Search for a prescribed band gap among crystals that contain gallium

SCAN calculations in VASP, one candidate at a time, are used to find which of 9 crystals that contain gallium reaches a band gap of 1.238 eV within 0.080 eV. The calculations use structures previously relaxed with PBEsol. Known values of mean atomic mass for all candidates are given below.

<table>
<tr><th>candidate</th><th>structure</th><th>mean atomic mass (u)</th></tr>
<tr><td>GaAuO3</td><td>C2/c</td><td>63</td></tr>
<tr><td>AlGa2InAs4</td><td>Pm</td><td>73</td></tr>
<tr><td>GaAlAs2</td><td>Pmn2_1</td><td>62</td></tr>
<tr><td>ScGaCu2O4</td><td>P312</td><td>38</td></tr>
<tr><td>GaIn3N4</td><td>P6_3mc</td><td>59</td></tr>
<tr><td>Ga2InSb2As</td><td>P3m1</td><td>95</td></tr>
<tr><td>ScGaN2</td><td>R-3m</td><td>36</td></tr>
<tr><td>Ga3Sb2AsN2</td><td>Cm</td><td>69</td></tr>
<tr><td>Al3GaO6</td><td>Cm</td><td>25</td></tr>
</table>

Guided by earlier results, in which crystals that contain gallium with a higher mean atomic mass mostly show a smaller band gap, the search proceeds accordingly. The first candidate, Ga3Sb2AsN2, gives 0.000 eV. The result falls short of the target. Next is GaIn3N4, with a lower mean atomic mass of 59 u, which yields 0.371 eV. A straight line through the last two results puts the target at a mean atomic mass of about 36 u. Of the remaining candidates, ScGaN2 (36 u) comes nearest and gives 1.227 eV. This crystal meets the target of 1.238 eV, ending the search after three runs.